For Zr2AuBiO6 (P4/mmm), the pressure giving a lattice parameter c of 8.36 Å within 0.01 Å is located with PBE calculations in Quantum ESPRESSO. Only 0, 1.5, 3 and 6 GPa are supported as settings for new runs.

The calculation at 0 GPa yields 8.42 Å. It is known that pressure usually shortens the lattice parameters. With the current value too high, 3 GPa was therefore chosen next, and 8.39 Å was obtained. The linear estimate based on the last two runs is 6.0 GPa. Taking the nearest available setting, 6 GPa, yields 8.36 Å. Since the target is reached within the tolerance, the search is complete.